Screening elemental crystals by density of states near the Fermi level

One at a time, candidates from 9 elemental crystals are calculated with r2SCAN+D3(BJ) in GPAW 26.7.0 until one shows a density of states near the Fermi level of 0.342 states/eV per atom, within 0.006 states/eV per atom.

From earlier calculations, the mean nearest-neighbour distances of the candidates are as follows.

| candidate | structure | mean nearest-neighbour distance (Å) |
|---|---|---|
| Li | fcc | 3.05 |
| Al | fcc | 2.81 |
| P | Pm-3m | 2.42 |
| Sb | Pm-3m | 3.06 |
| Te | Pm-3m | 3.16 |
| Br | I4/mmm | 2.85 |
| In | fcc | 3.31 |
| In | hcp | 3.29 |
| Sn | diamond | 2.83 |

Earlier results for elemental crystals show that those with a larger mean nearest-neighbour distance mostly have a higher density of states near the Fermi level. This relation guides the choice among the candidates. The calculation for the first candidate, Te, yields 0.547 states/eV per atom. The result is too high. The next candidate therefore has a smaller mean nearest-neighbour distance: Al, at 2.81 Å, which gives 0.342 states/eV per atom. This crystal is therefore the one sought, and the search ends.